# Finding the biaxial strain in the (0001) plane at which GaAs (wurtzite) reaches a target volume per atom

The question is at which biaxial strain in the (0001) plane the volume per atom of GaAs (wurtzite) reaches 23.1 Å³, within 0.1 Å³. This can be answered with calculations using Tersoff in LAMMPS 22 Jul 2025. Of all the settings one might want, only -3, -1.5, 0 and +1.5 % can actually be computed.

The first calculation is at -3 % and yields 21.7 Å³. So far the result is too low, and because stretching a crystal usually gives it more volume, the search moves to -1.5 %. That run gives 22.2 Å³. Fitting a straight line to the last two runs gives roughly +1.2 %. Taking the nearest available setting, +1.5 %, the result is 23.0 Å³. This is within tolerance. The answer is +1.5 %, with 23.0 Å³ against the target of 23.1 Å³, found in three runs.